Among 14 films with (11-20) faces, one with an ionisation energy of 5.208 eV within 0.090 eV is searched for. Each candidate is calculated in turn with PBE using CP2K. Relaxation of the crystal structures had been carried out with PBEsol in advance. From previous calculations, the band gap is available for each candidate. These values are given below.

| candidate | crystal structure | film | band gap (eV) |
|---|---|---|---|
| In3SbAsP(11-20) | P3m1 | 8.7 Å | 0.9 |
| BN(11-20) | wurtzite | 7.6 Å | 4.0 |
| ZnGeN2(11-20) | R3m | 8.0 Å | 0.4 |
| GaAgO2(11-20) | P3m1 | 7.8 Å | 0.9 |
| NaInS2(11-20) | R-3m | 7.6 Å | 2.3 |
| ScInN2(11-20) | P3m1 | 3.5 Å | 1.6 |
| ZnCd2Te2S(11-20) | P3m1 | 8.6 Å | 1.6 |
| K4TeSe(11-20) | R-3m | 8.3 Å | 1.7 |
| ScAl2P3(11-20) | P-6m2 | 3.6 Å | 0.5 |
| GaAlP2(11-20) | R3m | 3.9 Å | 2.1 |
| CsBiF6(11-20) | R-3 | 8.0 Å | 3.2 |
| AlInCu2O4(11-20) | R-3m | 4.6 Å | 0.3 |
| NbCuO3(11-20) | R-3c | 5.1 Å | 1.7 |
| MgGaInO4(11-20) | R3m | 5.0 Å | 1.6 |

The choice is guided by a trend seen in earlier results for films with (11-20) faces: the band gap and the ionisation energy mostly rise together.

An ionisation energy of 9.695 eV is obtained for CsBiF6(11-20), the first candidate. Since the value is too high, AlInCu2O4(11-20) is calculated next for its smaller band gap of 0.3 eV. The result is 4.469 eV. A straight line through the last two results puts the target at a band gap of about 0.7 eV. ScAl2P3(11-20) comes nearest among those left (0.5 eV) and gives 5.248 eV. With three runs made in total, this crystal is identified as the one sought.